At which strain along [1-100] under uniaxial stress does BaTiO3 (P6_3/mmc) attain a band gap of 1.78 eV, within a tolerance of 0.01 eV? Calculations with PBE in SIESTA are used to answer this. Runs can be carried out at -2, -1, 0, +1 and +2 % only.

An initial calculation at 0 % yields 1.76 eV.

As the value is too low and its dependence on the setting is not yet known, the next run is made at +2 %, with the result 1.72 eV.

A straight line through the last two runs reaches the target at about -1.0 %. The nearest available setting is -1 %, which gives 1.78 eV.

This value agrees with the target of 1.78 eV within the tolerance, so no further run is required.